Our goal is to find, among 8 films with (11-20) faces, a crystal with a surface energy of 0.298 J/m², to within 0.060 J/m². The surface energy is calculated with SevenNet-l3i5 in SevenNet 0.13.0, one candidate at a time. Here is the mean nearest-neighbour distance for each candidate, known from earlier calculations:

<table>
<tr><th>candidate</th><th>crystal structure</th><th>film</th><th>mean nearest-neighbour distance (Å)</th></tr>
<tr><td>TaSiC2(11-20)</td><td>R3m</td><td>8.0 Å</td><td>1.9183</td></tr>
<tr><td>GaAlN2(11-20)</td><td>P3m1</td><td>4.8 Å</td><td>1.8572</td></tr>
<tr><td>In2SbAs(11-20)</td><td>P3m1</td><td>9.1 Å</td><td>2.7277</td></tr>
<tr><td>Al2AsP(11-20)</td><td>R3m</td><td>13.8 Å</td><td>2.3876</td></tr>
<tr><td>CoNiSbAs(11-20)</td><td>P3m1</td><td>7.4 Å</td><td>2.3642</td></tr>
<tr><td>MgBeO2(11-20)</td><td>P3m1</td><td>4.5 Å</td><td>1.6703</td></tr>
<tr><td>AlGa4AsP4(11-20)</td><td>R3m</td><td>5.8 Å</td><td>2.3640</td></tr>
<tr><td>GaInSb2(11-20)</td><td>P3m1</td><td>6.7 Å</td><td>2.6959</td></tr>
</table>

We can use a trend from earlier results: among films with (11-20) faces, when the mean nearest-neighbour distance goes up, the surface energy mostly goes down. So when the surface energy should be lower, we pick a candidate whose mean nearest-neighbour distance is larger.

1. We begin with Al2AsP(11-20). The calculation gives 0.754 J/m².
2. The result exceeds the target, so a larger mean nearest-neighbour distance is needed. GaInSb2(11-20) has 2.6959 Å and gives 0.299 J/m².

That settles it: this is the crystal we were looking for, found after two runs.